### Which of the crystals that contain selenium has the wanted density

Target: a density of 6.10 g/cm³, within 0.10 g/cm³. Candidates: 8 crystals that contain selenium. Each is calculated in turn with PBE, using VASP 6.6.1. For all candidates, the mean atomic mass is already available:

| candidate | structure | mean atomic mass (u) |
|---|---|---|
| NbSe2I | P6/mmm | 94.4 |
| TiPdSe4 | P-6m2 | 78.4 |
| InMoSe3 | P-6m2 | 89.5 |
| Pt2SnSe3 | P-4m2 | 124.3 |
| Pd2PtSe6 | P-31m | 98.0 |
| BiSe4 | P-43m | 105.0 |
| As4Se | P-43m | 75.7 |
| MgCd3Se3 | P3m1 | 85.5 |

Guide: among crystals that contain selenium, earlier results link a higher mean atomic mass with a higher density in most cases.

The search starts with Pt2SnSe3, which gives 10.04 g/cm³. To lower the result, the next crystal has a lower mean atomic mass: InMoSe3, 89.5 u, giving 5.43 g/cm³. Linear estimate from the last two results: mean atomic mass about 94.6 u. The nearest remaining candidate, NbSe2I at 94.4 u, gives 4.77 g/cm³. NbSe2I does not follow the guide, as its result moved away from the target. So more than mean atomic mass matters, and the search continues. Since the value is too low, the next candidate has a higher mean atomic mass: BiSe4, with 105.0 u. Result: 6.14 g/cm³. This crystal meets the target 6.10 g/cm³, and the search ends.